This section searches 17 crystals that contain magnesium for a band gap of 1.07 eV within 0.10 eV, calculating one candidate after another with LDA (VWN) in FLEUR MaX-R8.1. The geometries were taken from a prior relaxation with PBE. The mean atomic mass of each candidate is already known and is listed below.

| candidate | structure | mean atomic mass (u) |
|---|---|---|
| Mg2TiSiO6 | R3 | 22.06 |
| Mg2Ni | I4/mcm | 35.77 |
| MgZnSe2 | P3m1 | 61.91 |
| MgZnTe2 | P3m1 | 86.22 |
| BaMgPt6O8 | Pm-3 | 91.26 |
| MgZn3O4 | Pmm2 | 35.56 |
| MgZn5S6 | P3m1 | 45.30 |
| MgZnSnO4 | Pmc2_1 | 38.91 |
| Mg5In | P-62m | 39.39 |
| MgZnPt6O8 | Pm-3 | 86.76 |
| Ba3MgNb2O9 | P-3m1 | 51.07 |
| La2MgTiO6 | R-3 | 44.60 |
| Mg2Zn3O5 | R-3m | 32.47 |
| Li2LuMg | Heusler | 53.29 |
| MgZnO2 | P3m1 | 30.42 |
| CaMgO2 | Fd-3m | 24.10 |
| MgZnCd2Te3Se | Pm | 97.03 |

The choice is guided by earlier results for crystals that contain magnesium, in which a higher mean atomic mass was mostly accompanied by a smaller band gap.

Starting with MgZnO2, the calculated band gap is 1.67 eV.

The result exceeds the target. The next candidate has a higher mean atomic mass: La2MgTiO6 (44.60 u), giving 3.14 eV.

The result for La2MgTiO6 runs counter to the expected trend and moves away from the target, which shows that more than the mean atomic mass is involved. Further candidates are calculated. Since the value lies above the target, MgZnTe2 is chosen for its higher mean atomic mass of 86.22 u. It yields 1.02 eV.

This crystal is the one sought, and the search ends after three runs.